The aim was to find the strain along [001] under uniaxial stress that brings the minimum direct gap of HfZnCu2Se4 (I-4) to 1.432 eV, within a tolerance of 0.003 eV, on the basis of PBEsol calculations carried out in Quantum ESPRESSO 7.5. Runs can be carried out only at -2, -1, 0, +1 and +2 %, with no intermediate settings.

We began at 0 %, which yields 1.374 eV.

With the value below the target and only one point available, we added a run at -1 %, which yields 1.424 eV.

Moving in the same direction to -2 %, since the last step had not gone far enough, we find 1.432 eV.

The value is within the tolerance, which ends the search.